# A crystal with a target ionisation energy among films that contain magnesium

I searched 9 films that contain magnesium for an ionisation energy of 5.692 eV, with a tolerance of 0.080 eV, calculating one candidate at a time with PBE0@PBE in GPAW 26.7.0. The structures were relaxed beforehand with PBEsol, not with the method used for these values. Earlier calculations give the band gap of each candidate, listed in the table below.

| candidate | crystal structure | film | band gap (eV) |
|---|---|---|---|
| MgCdTe2(110) | I-42d | 9.1 Å | 3.42 |
| MgCd3O4(010) | Amm2 | 13.0 Å | 2.28 |
| MgZnO2(110) | – | 8 Å, Zn at the surface | 3.77 |
| Mg2SnO4(010) | Pbam | 4.9 Å | 5.36 |
| Mg3P2(11-20) | P-3m1 | 8.3 Å | 2.27 |
| Mg3Zn2O5(001) | Immm | 15.0 Å | 3.77 |
| Mg6Te5Se(10-10) | P-3m1 | 10.7 Å | 1.53 |
| Mg2Ge(111) | – | 11 Å, Mg at the surface | 1.53 |
| Mg2ZnO3(001) | I4/mmm | 12.7 Å | 4.78 |

In earlier results for films that contain magnesium, the ones with a larger band gap mostly had a higher ionisation energy, which is what I used here.

I began with MgCdTe2(110). Its ionisation energy comes out at 6.429 eV.

This is too high, so a crystal with a smaller band gap is next: MgCd3O4(010), with 2.28 eV. It gives 7.060 eV.

That result for MgCd3O4(010) goes against the trend, so the band gap alone doesn't decide it. I continued from this point. Since the value is too high, the next choice is Mg6Te5Se(10-10), whose band gap is smaller at 1.53 eV. The result is 5.675 eV.

This is the one, and the search ends here.